This entry records a search for the biaxial strain in the (001) plane at which GaPSe4 (I-4) has a volume per atom of 27.614 Å³, to within 0.050 Å³. All runs use PBE in Quantum ESPRESSO. No settings other than -3.6, -2.4, -1.2 and 0 % could be computed in this series.

At −3.6 %, the result was 26.907 Å³. Since the value so far is too low and stretching a crystal usually gives it more volume, the search continued with −1.2 %. This run gave 27.599 Å³. The result agrees with the target of 27.614 Å³ within the tolerance, so no further runs are needed. The search took two runs.